# Selection of a crystal with a target formation energy from crystals of space group P1

From a set of 9 crystals of space group P1, a crystal with a formation energy of -0.3058 eV/atom, allowing a deviation of 0.0100 eV/atom, is to be found. Each candidate is calculated individually in VASP at the PBEsol level. Values of volume per atom from earlier calculations are given for each candidate in the following table.

```json
[
  {"candidate": "Si10Ge5Sn", "volume per atom (Å³)": 21.58},
  {"candidate": "ZnCu2SnTe3S", "volume per atom (Å³)": 25.62},
  {"candidate": "Al4GaAs2P3", "volume per atom (Å³)": 21.34},
  {"candidate": "Ga3In3As5P", "volume per atom (Å³)": 24.85},
  {"candidate": "HfTi3Se8", "volume per atom (Å³)": 20.28},
  {"candidate": "InCuTeS", "volume per atom (Å³)": 24.85},
  {"candidate": "AlIn4SbAs3P", "volume per atom (Å³)": 27.52},
  {"candidate": "Al5Ga3In4As6P6", "volume per atom (Å³)": 23.14},
  {"candidate": "GeSnBi2Te5", "volume per atom (Å³)": 32.33}
]
```

For crystals of space group P1, it is known from earlier results that a larger volume per atom is mostly accompanied by a higher formation energy. This trend is used to select the next candidate.

The calculation of Si10Ge5Sn is carried out first and gives 0.0377 eV/atom.

A smaller volume per atom is sought in the next candidate because the last result lies above the target. This leads to HfTi3Se8, with 20.28 Å³, which gives -1.0030 eV/atom.

Drawing a straight line through the last two points, the target should sit near a volume per atom of 21.15 Å³. Al4GaAs2P3 is nearest among those left, with 21.34 Å³, and comes out at -0.4818 eV/atom.

The search was concluded without a match after three runs. Based on the results obtained and the rule used to guide the search, the sought crystal is expected to have a volume per atom between 21.34 Å³ and 21.58 Å³, but none of the untried candidates falls within this range. The closest result was obtained for Al4GaAs2P3, with -0.4818 eV/atom.